I want the isotopically pure lattice thermal conductivity at 300 K of AlAgO2 (P6_3/mmc) to come to 46.39 W/(m K), within 0.90 W/(m K), and I search for the pressure that achieves this with PBEsol calculations in VASP. For this exercise, runs are possible at 0, 2, 4 and 8 GPa only.

My first run, at 0 GPa, gives 42.44 W/(m K). My first run already used a setting at one end of the range, and its value came out too low. That leaves only settings on one side, so I try 4 GPa next. It gives 51.37 W/(m K). By a straight line through the two most recent points, the target lies at about 1.8 GPa. At 2 GPa, the closest setting I can use, I get 46.77 W/(m K). This is within the tolerance of the target, so I stop here after three runs.

All runs from this section appear in the table below, in the same order as I made them.

| pressure (GPa) | lattice thermal conductivity at 300 K, single isotopes (W/(m K)) |
|---|---|
| 0 | 42.44 |
| 4 | 51.37 |
| 2 | 46.77 |